Finding the biaxial strain in the (001) plane that gives PtMo3 (Pm-3n) a chosen density

For PtMo3 (Pm-3n), the question is at which biaxial strain in the (001) plane the density reaches 13.176 g/cm³, within 0.040 g/cm³. Calculations with PBEsol in GPAW answer it one run at a time. It helps to keep in mind that the calculations cover just -2, -1, 0, +1 and +2 %, and nothing beyond these settings.

We begin at -1 %, which gives 13.359 g/cm³. It is known that stretching a crystal usually lowers its density. Because the result obtained so far is too high, the next run uses +1 %, and it yields 13.004 g/cm³. Following a straight line through the latest two runs leads to roughly 0.0 %. At 0 %, the closest setting, the value is 13.181 g/cm³. The value now falls within the accepted range around the target, so the search is complete after three runs.